**Volume per atom of Hf3TiN4 (R-3m) as a function of biaxial strain in the (10-10) plane**

Using UPET with PET-MAD-S 1.6, we search for the biaxial strain in the (10-10) plane that brings the volume per atom of Hf3TiN4 (R-3m) to 11.132 Å³ within 0.020 Å³. Calculations are available only at 0, +0.8, +1.6 and +2.4 %.

Starting at +1.6 % gives 11.347 Å³.

The current value is too high, and stretching a crystal usually gives it more volume. The search therefore moves to 0 %, with 11.130 Å³.

This is within tolerance of the target, and no further runs are needed.

Interpolation between the runs places exactly 11.132 Å³ at about +0.015 %.